We look for the biaxial strain in the (001) plane that brings the volume per atom of NiAs2 (Pnnm) to 16.170 Å³ (tolerance 0.020 Å³), calculating with PBEsol in Quantum ESPRESSO. The choice is limited to 0, +0.75, +1.5 and +2.25 %. Settings in between can't be run.

A first run at 0 % comes out at 16.057 Å³. The value so far is too low. Since stretching a crystal usually gives it more volume, the next setting to try is +1.5 %. It gives 16.288 Å³.

Going by a straight line through the last two results, the target should be near +0.73 %. At +0.75 %, the nearest setting, we get 16.171 Å³. That is within the tolerance, so the search stops here.

The table below lists every run so far, earliest first.

| strain (%) | volume per atom (Å³) |
|---|---|
| 0 | 16.057 |
| 1.5 | 16.288 |
| 0.75 | 16.171 |